## Locating a crystal with a chosen maximum zone-centre phonon frequency without LO shift among crystals of three elements

Which of 14 crystals of three elements has a maximum zone-centre phonon frequency without LO shift of 388.1 cm⁻¹, within 30.0 cm⁻¹? We answer this by calculating one candidate at a time with LDA in CP2K. The table below lists the volume per atom of each candidate, known from earlier calculations.

\begin{tabular}{lrr}
\hline
candidate & structure & volume per atom (Å³) \\
\hline
Sn3Se4S2 & Cm & 23.6 \\
SnPbSe2 & P4/nmm & 26.3 \\
KAl9Co2 & P6/mmm & 16.8 \\
Si3PbC4 & P3m1 & 11.7 \\
Si6GeSn & R3m & 21.2 \\
AlSb2P3 & I-4m2 & 24.4 \\
InBP2 & P-4m2 & 17.2 \\
GaAl3As4 & P-4m2 & 22.3 \\
BSbAs2 & P-3m1 & 18.6 \\
GaIn3Sb4 & P-43m & 32.2 \\
B3SbO6 & C2 & 10.6 \\
Ga2SbAs3 & P3m1 & 25.4 \\
Zn2TeSe & R3m & 24.6 \\
MoSiC2 & P-4m2 & 11.4 \\
\hline
\end{tabular}

For crystals of three elements, earlier results indicate that the maximum zone-centre phonon frequency without LO shift is mostly lower when the volume per atom is larger. The next candidate is chosen with this in mind. The first calculation, for Si3PbC4, gives 915.5 cm⁻¹. The value exceeds the target. A candidate with a larger volume per atom is Si6GeSn (21.2 Å³), and its result is 485.9 cm⁻¹. Linear estimate from the last two points: a volume per atom of about 23.4 Å³. The closest remaining candidate is Sn3Se4S2, at 23.6 Å³, and it yields 298.3 cm⁻¹. A straight line through the two latest points gives a volume per atom of about 22.5 Å³. The nearest candidate left is GaAl3As4 (22.3 Å³), which gives 394.6 cm⁻¹. Hence this crystal is the one we set out to find, and the search ends.